We want to find the pressure at which Fe2TeS6 (P4_2/mnm) has a volume per atom of 16.146 Å³, give or take 0.200 Å³. To find it, we run r2SCAN calculations in VASP. The available settings are limited to 0, 5, 10, 15 and 20 GPa.

The first calculation is done at 10 GPa. It comes out at 16.828 Å³. Our current value is too high, and pressure lowers the volume per atom. The search therefore moves to 15 GPa, which gives 16.168 Å³. The result falls within the tolerance, so the search is finished after two runs.